Goal: the strain along [010] under uniaxial stress at which Al2In4AsPN4 (Cm) has a volume per atom of 17.047 Å³, within 0.009 Å³. Calculations with PET-MAD-S 1.6+D3(BJ) in UPET. Settings other than 0, +1, +2 and +3 % cannot be run.

Start at 0 %, giving 16.978 Å³.

The value is too low. Since stretching a crystal usually gives it more volume, the next setting is +2 %, which gives 17.106 Å³.

The last two points, joined by a straight line, give about +1.1 %. Closest available is +1 %, giving 17.041 Å³.

This lies within tolerance. No further runs are needed.